Using UPET 0.3.1 with PET-OMAD-S, I determine which of 10 crystals that contain magnesium has a longitudinal speed of sound of 4.05 km/s, to within 0.10 km/s, by calculating one candidate after another.

Before starting, I collect the known volume per atom of each candidate from earlier calculations in a table.

| candidate | volume per atom (Å³) |
|---|---|
| Mg4SeO3 (Pm-3m) | 12.6 |
| CaMg2AsN (P4/mmm) | 16.9 |
| MgPb4TeSe4 (R3m) | 27.8 |
| MgZn2CdS4 (R3m) | 21.4 |
| MgAu3 (Cu3Au type) | 16.8 |
| MgZn8CdSe10 (Pm) | 23.3 |
| MgPdBi (half-Heusler) | 22.0 |
| Y3MgTl2 (P-3m1) | 26.0 |
| Mg6BiSb3 (Cm) | 26.1 |
| Mg4PBr5 (P-62m) | 27.9 |

I guide the choice by a trend seen in earlier results for crystals that contain magnesium: those with a larger volume per atom mostly have a lower longitudinal speed of sound.

My first calculation is for Mg4SeO3. It gives 7.53 km/s.

With the result above the target, I go to a larger volume per atom and calculate MgZn8CdSe10 (23.3 Å³). It gives 4.20 km/s.

Too high. The next candidate has a larger volume per atom: Y3MgTl2 (26.0 Å³). The result is 3.47 km/s.

Search closed without a match. From the results so far and the rule that guided the search, the wanted crystal should have a volume per atom between 23.3 Å³ and 26.0 Å³, but none of the untried candidates falls in that range. The closest result was that of MgZn8CdSe10, at 4.20 km/s.